Finding the biaxial strain in the (11-20) plane that gives Sn2SeS3 (P3m1) a chosen density

For Sn2SeS3 (P3m1), we want the biaxial strain in the (11-20) plane that gives a density of 4.95 g/cm³ within 0.02 g/cm³. Calculations with PET-OMat-S+D3(BJ) in UPET settle this. Only the settings -3, -1.5, 0, +1.5 and +3 % are available for runs.

The first run, at 0 %, gives 4.87 g/cm³. Because stretching a crystal usually lowers its density, a value that is too low calls for -3 % next. This run gives 5.10 g/cm³. A linear estimate from the last two runs puts the target near -1.0 %. We run at -1.5 %, the closest setting available, and get 4.99 g/cm³. The target of 4.95 g/cm³ lies between the results for -1.5 % and 0 %, which are neighbours among the available settings. Neither is within the tolerance, so the search ends without a match. -1.5 % comes closest, at 4.99 g/cm³, and linear interpolation puts the target near -1.0 %.